Which of 15 crystals of three elements has a heat capacity at 300 K of 26.02 J/(K·mol of atoms), to within 0.30 J/(K·mol of atoms), is determined by calculating one candidate after another with PBEsol in VASP 6.6.1. The mean nearest-neighbour distance of each candidate, known from earlier calculations, is listed in the following table.

```
candidate     structure  mean nearest-neighbour distance (Å)
Al5BN6             P31m                                1.762
La4BiSb3          Pm-3m                                3.238
LiAl2Ir         Heusler                                2.596
AlGa2P3            P3m1                                2.358
Ga4AsN3           P-43m                                2.053
MgCd3S4           P-4m2                                2.496
TaCo2Ir          P4/mmm                                2.611
CdCN2              R-3m                                1.517
LuPd2Pb         Heusler                                2.909
CaMg7Ge4          P-43m                                2.779
LuZnSn     half-Heusler                                2.784
Al4Sb3P             R3m                                2.552
Be4TeSe3          P-43m                                2.263
SrPd2As2         I4/mmm                                2.690
InAlSb2             R3m                                2.707
```

For crystals of three elements, a larger mean nearest-neighbour distance has been found in earlier results to go mostly with a higher heat capacity at 300 K, and the selection was guided accordingly.

The first candidate is CaMg7Ge4, for which a heat capacity at 300 K of 23.71 J/(K·mol of atoms) is obtained. A crystal with a larger mean nearest-neighbour distance is required because the result lies below the target. LuPd2Pb, with a mean nearest-neighbour distance of 2.909 Å, is calculated next and gives 25.91 J/(K·mol of atoms). This is within the tolerance of the target, 26.02 J/(K·mol of atoms), and this crystal is therefore identified as the one sought. The search ended after two runs.